### A search over the strain along [1-100] under uniaxial stress for a wanted volume per atom of Ge5SnN8 (R-3m)

The aim of this experiment is to find the strain along [1-100] under uniaxial stress at which Ge5SnN8 (R-3m) has a volume per atom of 10.83 Å³, with a tolerance of 0.01 Å³. The runs use PBE in VASP. Calculations are available only at the following settings: -1, 0, +1 and +2 %.

At +1 %, the starting point, the calculation gives 10.90 Å³. Because stretching a crystal usually gives it more volume, a result that is too high tells us which side to search next. The protocol takes 0 % and obtains 10.83 Å³. This value satisfies the tolerance, so the protocol stops at this point.